At what biaxial strain in the (001) plane does the density of TbTe2 (P4/nmm) equal 7.648 g/cm³ to within 0.007 g/cm³? This is determined by SevenNet-0 calculations in SevenNet 0.13.0. Calculations are available only at the following settings: 0, +0.75, +1.5 and +2.25 %.

Run 1: at 0 %, result 7.792 g/cm³. It is known that stretching a crystal usually lowers its density. With the present value too high, the next run uses +1.5 % and gives 7.694 g/cm³.

The linear estimate based on the last two runs is +2.20 %. At +2.25 %, the nearest setting available, the result is 7.644 g/cm³. The result lies within the tolerance, so the search ends here.